Target: a band gap of 1.25 eV within 0.20 eV, among 12 crystals that contain silicon. Each candidate was calculated individually with PBE using GPAW with local orbitals. The mean atomic mass of each candidate, known beforehand, is listed below.

```
candidate         mean atomic mass (u)
SrCaSi (Pnma)                     51.9
HfSi (Pnma)                      103.3
SiGePb4 (P4/mmm)                 154.9
SiO2 (P6_222)                     20.0
SnSiO4 (Cmmm)                     35.1
Ge2SiN4 (P2_1/m)                  32.8
Si3Ge3N8 (Pm)                     29.6
TiSiO4 (F-43m)                    23.3
Hf2TiSi3C6 (Cm)                   46.8
HfSiC2 (R3m)                      57.6
Pd4Si3Ge (Pm)                     72.8
SiSn3O8 (P3m1)                    42.7
```

For crystals that contain silicon, earlier results indicate that the band gap tends to be smaller when the mean atomic mass is higher. This was used to select the next candidate.

1. The calculation for Si3Ge3N8, taken first, yields 3.07 eV.
2. The value lies above the target. Pd4Si3Ge, whose mean atomic mass is higher at 72.8 u, was calculated next and gives 0.00 eV.
3. The linear estimate from the last two results is a mean atomic mass of about 55.2 u. The closest remaining candidate is HfSiC2, with 57.6 u, and it yields 1.25 eV.

This crystal is the one sought, and the search ends after three runs.